There are 11 films with (0001) faces that contain oxygen. We need one with an ionisation energy of 4.1 eV within 0.1 eV. Each candidate is run separately with PBEsol in Quantum ESPRESSO. From earlier calculations, the mean nearest-neighbour distance of every candidate is known. It is listed below.

| candidate | crystal structure | film | mean nearest-neighbour distance (Å) |
|---|---|---|---|
| Si5S2O8(0001) | – | 9 Å, S at the surface | 1.6620 |
| MgTiO3(0001) | R-3 | 4.6 Å | 1.8989 |
| ScInO3(0001) | R-3 | 9.6 Å | 2.0539 |
| Si5Se2O8(0001) | – | 9 Å, Se at the surface | 1.6808 |
| TiZnO3(0001) | R-3 | 13.8 Å | 1.8908 |
| CdSnO3(0001) | R-3 | 15.0 Å | 2.0870 |
| Ti3Zn2O8(0001) | R-3m | 9.4 Å | 1.9256 |
| Al3InO6(0001) | – | 9 Å, In at the surface | 1.8372 |
| Al2O3(0001) | – | 9 Å, Al at the surface | 1.7981 |
| Y2O3(0001) | R-3c | 5.0 Å | 2.0953 |
| Bi2O3(0001) | R-3c | 9.2 Å | 2.1980 |

Earlier results for films with (0001) faces that contain oxygen show that a larger mean nearest-neighbour distance mostly goes with a lower ionisation energy. This guides the choice. Run 1 is Al3InO6(0001). The ionisation energy comes out at 4.5 eV. Too high, so we look for a larger mean nearest-neighbour distance. TiZnO3(0001) has 1.8908 Å. It gives 6.4 eV. The run on TiZnO3(0001) did not follow the mean nearest-neighbour distance trend. The result moved away from the target. The search goes on. To bring the value down, the next candidate is Bi2O3(0001), with a larger mean nearest-neighbour distance of 2.1980 Å. It gives 4.0 eV. The target was 4.1 eV. This crystal meets it, so the search stops.